**Films that contain aluminium: identification of a crystal with a target band gap**

Among 15 films that contain aluminium, one with a band gap of 1.058 eV (tolerance 0.080 eV) is sought. Each candidate is calculated in turn at the r2SCAN level in GPAW 26.7.0.

Values of mean nearest-neighbour distance for each candidate, from earlier calculations, are listed below.

| candidate | crystal structure | film | mean nearest-neighbour distance (Å) |
|---|---|---|---|
| AlP(110) | zinc blende | 17.4 Å | 2.353 |
| AlTlAsP(11-20) | P3m1 | 12.3 Å | 2.454 |
| AlGa2As3(11-20) | P3m1 | 4.0 Å | 2.392 |
| LuAl3(0001) | P6_3/mmc | 9.2 Å | 2.823 |
| AlGaS3(010) | Cc | 12.8 Å | 2.233 |
| Al7As5P2(110) | – | 14 Å, P at the surface | 2.407 |
| NaAlGe(100) | P4/nmm | 12.4 Å | 2.739 |
| BaAlSi(11-20) | P-6m2 | 4.3 Å | 2.746 |
| AlIn2As3(100) | I-4m2 | 10.5 Å | 2.540 |
| AlAs(11-20) | wurtzite | 18.0 Å | 2.440 |
| AlGa4As5(11-20) | R3m | 6.0 Å | 2.443 |
| AlGeP(11-20) | P3m1 | 9.8 Å | 2.362 |
| Al2Au(111) | antifluorite | 10.4 Å | 2.571 |
| AlMoB(001) | Cmcm | 4.6 Å | 2.136 |
| Ti2AlCu(110) | Pmmm | 6.9 Å | 2.660 |

Among films that contain aluminium, a larger mean nearest-neighbour distance has mostly been found together with a smaller band gap in earlier results. This trend is used to select candidates.

1. Starting with AlGa2As3(11-20), the result is 2.057 eV.
2. Since the value is above the target, Ti2AlCu(110) is chosen next for its larger mean nearest-neighbour distance of 2.660 Å. It yields 0.000 eV.
3. A straight line through the last two results puts the target at a mean nearest-neighbour distance of about 2.522 Å. Of the remaining candidates, AlIn2As3(100) comes nearest (2.540 Å), and it gives 1.088 eV.

This meets the target of 1.058 eV, so the search ends with this crystal after three runs.